Screening crystals with the antifluorite structure by minimum direct gap

I looked for a crystal among 8 crystals with the antifluorite structure with a minimum direct gap of 2.23 eV within 0.02 eV, calculating one candidate at a time with PBE in FLEUR. Before these calculations, the structures were relaxed with r2SCAN, a different method.

The mean atomic mass of each candidate is already known and is listed below.

```
candidate  mean atomic mass (u)
K2Se                      52.39
Na2S                      26.01
Li2Se                     30.95
K2S                       36.75
Rb2Se                     83.30
Rb2Te                     99.51
Rb2S                      67.67
K2Te                      68.60
```

The choice of candidates rests on earlier results for crystals with the antifluorite structure: those with a higher mean atomic mass mostly have a smaller minimum direct gap. I started with K2Se. Its minimum direct gap comes out as 2.28 eV. Too high. I moved to a higher mean atomic mass with Rb2S (67.67 u), which gives 2.38 eV. Against the rule of thumb, Rb2S moved the value away from the target. The mean atomic mass evidently does not decide alone. I continued from there. Since the value is too high, the next choice is Rb2Se, whose mean atomic mass is higher at 83.30 u. The result is 2.14 eV. Since the value is too low, the next choice is K2Te, whose mean atomic mass is lower at 68.60 u. The result is 2.23 eV. K2Te meets the target with 2.23 eV, after four runs.